Question: what biaxial strain in the (001) plane gives Ag3Sn (Pmmn) a volume per atom of 19.165 Å³, within 0.030 Å³? The runs below use r2SCAN as implemented in the unnamed plane-wave code. The settings I can compute are limited to -2, -1, 0, +1 and +2 %.

At −1 %, the result is 18.678 Å³. My current result is too low, and stretching a crystal usually gives it more volume. I therefore chose 0 % and obtained 18.827 Å³.

A linear estimate from the two latest runs gives about +2.3 %. The closest setting I can use is +2 %. It gives 19.151 Å³. This meets the target within the tolerance, which ends the search after three runs.